Among 10 crystals of space group P6_3mc, one with a minimum direct gap of 4.34 eV within 0.20 eV is sought. Each candidate is calculated separately using PBE in CP2K. The crystal structures had been relaxed with r2SCAN before these calculations. The table lists the mean atomic mass of the candidates, which is already available.

| candidate | mean atomic mass (u) |
|---|---|
| ZnPbSeS | 95.90 |
| MgZn4O5 | 36.58 |
| ZrSiC2 | 35.83 |
| SiGeO4 | 27.45 |
| SiGe | 50.36 |
| GeSnO4 | 42.56 |
| ZnHgS2 | 82.52 |
| TiGeO4 | 30.75 |
| CdS | 72.23 |
| MgS | 28.18 |

The choice was guided by earlier results for crystals of space group P6_3mc, in which a higher mean atomic mass mostly comes with a smaller minimum direct gap. Starting with ZrSiC2, the calculated minimum direct gap is 0.74 eV. The value is below the target, and MgS, with a lower mean atomic mass of 28.18 u, is tried next. It gives 3.30 eV. Because the result is too low, SiGeO4 is calculated next, as its mean atomic mass of 27.45 u is lower. It gives 4.35 eV. The target is met by SiGeO4, with a value of 4.35 eV.